Which of these 14 crystals of space group R-3m that contain sulfur reaches a mean nearest-neighbour distance of 2.8104 Å, within 0.0300 Å? We find out by running PET-OMat-S in UPET on one candidate after another.

Each candidate's mean atomic mass is known in advance, and the table lists it.

| candidate | mean atomic mass (u) |
|---|---|
| Mg3ZnS4 | 33.3 |
| In2SN | 68.9 |
| Sr4Se3S | 77.4 |
| CoCuS2 | 46.6 |
| Sn2TeS | 99.3 |
| CdSnS2 | 73.8 |
| Ni3Pb2S2 | 93.5 |
| Mg2TeS | 52.1 |
| Pb2TeS | 143.5 |
| AlCuS2 | 38.7 |
| TiS | 40.0 |
| ZnPb3S4 | 101.9 |
| NaDyS2 | 62.4 |
| Zr3TiS8 | 48.2 |

For crystals of space group R-3m that contain sulfur, earlier results suggest a simple rule: a higher mean atomic mass mostly means a larger mean nearest-neighbour distance. We follow it here.

1. Starting with Mg3ZnS4, we get 2.5933 Å.
2. Below the target, so we choose Mg2TeS, whose mean atomic mass of 52.1 u is higher, and obtain 2.7597 Å.
3. By a linear estimate, the target should sit at a mean atomic mass near 57.8 u. So we try NaDyS2, whose mean atomic mass of 62.4 u is closest, and obtain 2.7988 Å.

That matches 2.8104 Å within the tolerance, so this crystal is our answer.